Density of BaSrMn2O6 (P-6m2) as a function of strain along [1-100] under uniaxial stress

For BaSrMn2O6 (P-6m2), which strain along [1-100] under uniaxial stress gives a density of 5.214 g/cm³? Within 0.007 g/cm³ is close enough. Calculations with MACE-MPA-0 in MACE will tell. We can only run the calculations at -2.4, -1.2, 0, +1.2 and +2.4 %.

A first calculation at 0 % gives 5.179 g/cm³. The result so far is too low. Physics gives a guide here: stretching a crystal usually lowers its density. Following it, we choose -2.4 % and obtain 5.247 g/cm³. From the last two runs, a linear estimate gives roughly -1.2 %. The closest setting we can use is -1.2 %. There the value is 5.213 g/cm³. That is close enough to 5.214 g/cm³. The search stops after three runs.